For ZrAl3 (I4/mmm), I searched for the pressure that gives a lattice parameter a of 3.8324 Å within 0.0080 Å, using calculations with LDA in CP2K. The settings available to me were 0, 5, 10 and 15 GPa, and no others.

The first calculation was at 0 GPa, and the result was 3.9438 Å. The value so far was too high. Since pressure usually shortens the lattice parameters, I moved to 5 GPa, which gave 3.8926 Å. A linear estimate from the last two runs put the target at about 10.9 GPa. I could not use that value exactly, so I ran 10 GPa instead and obtained 3.8485 Å. To go further in the same direction, I ran 15 GPa next and obtained 3.8099 Å. Neither 10 GPa nor 15 GPa gives a result within the tolerance of the target, although the target of 3.8324 Å lies between their results and the two settings are neighbours. The best I could get was 3.8485 Å with 10 GPa. A straight line between the two results reaches the target at roughly 12.1 GPa.